# Finding the pressure that gives Ge7TeSe6 (C2/m) a chosen volume per atom

For Ge7TeSe6 (C2/m), the question is which pressure gives a volume per atom of 21.117 Å³, with a tolerance of 0.060 Å³. The runs use PBEsol in GPAW 26.7.0. Calculations are available only at 0, 1.5, 3 and 4.5 GPa.

At 4.5 GPa, the first calculation gives 20.716 Å³. The value found up to this point is too low. Pressure lowers the volume per atom, so the search moves to 1.5 GPa, where the result is 21.521 Å³.

A straight line through the last two runs reaches the target at about 3.0 GPa. The nearest available setting is 3 GPa, which gives 21.102 Å³. The target is reached within the tolerance, and the search finishes here.

Each of the runs described so far appears in the table below, in the order in which it was carried out.

| pressure (GPa) | volume per atom (Å³) |
|---|---|
| 4.5 | 20.716 |
| 1.5 | 21.521 |
| 3 | 21.102 |